At which biaxial strain in the (11-20) plane does the mean nearest-neighbour distance of La2Ni2I (P-6m2) come to 2.7875 Å, within 0.0020 Å? This is found out here by a series of calculations with PBEsol, carried out in VASP. For this question, the settings at which runs can be carried out are -2.25, -1.5, -0.75 and 0 %, and no others.

The first run is made at 0 %, and a value of 2.8162 Å is obtained. The result obtained so far is too high. This can be corrected by using the fact that stretching a crystal usually moves its atoms apart. On that basis -0.75 % is chosen, giving 2.8018 Å. By a linear estimate through the last two points, about -1.49 % would be needed. The run is therefore made at -1.5 %, the nearest available setting, and gives 2.7875 Å. The result is close enough to the target, 2.7875 Å, and no further runs are needed. In total, three runs were made.